**Matching a required density within crystals that contain tantalum**

Which of 11 crystals that contain tantalum has a density of 14.289 g/cm³, within 0.200 g/cm³? Density is calculated for one candidate at a time with r2SCAN in the unnamed code.

Each candidate is listed with its known mean atomic mass.

| candidate | mean atomic mass (u) |
|---|---|
| TaNb2In (P2/m) | 120.40 |
| TaNbC2 (Fd-3m) | 74.47 |
| TiTaCu2 (Pmmm) | 88.98 |
| TaW3CN3 (P3m1) | 98.31 |
| TiTaNb2N4 (P4mm) | 58.83 |
| TaWC2 (Imm2) | 97.20 |
| Ta3C2 (R-3m) | 113.37 |
| Zr2HfTaN4 (P-6m2) | 74.74 |
| TaW (CsCl type) | 182.39 |
| TaWCN (Pmm2) | 97.70 |
| TaCrC2 (P4/mmm) | 64.24 |

Among crystals that contain tantalum, a higher mean atomic mass has mostly gone with a higher density in earlier results, and the search uses this.

1. First calculated: TiTaCu2, with a density of 10.266 g/cm³.
2. This is too low, so a crystal with a higher mean atomic mass is next: TaNb2In, with 120.40 u. It gives 10.302 g/cm³.
3. Below target. A candidate with a higher mean atomic mass is taken: TaW, mean atomic mass = 182.39 u, giving 18.040 g/cm³.

Status: no match. Expected mean atomic mass range, from the results so far and the search rule: 120.40 u to 182.39 u. Untried candidates in that range: none. Closest result: TaW, with 18.040 g/cm³.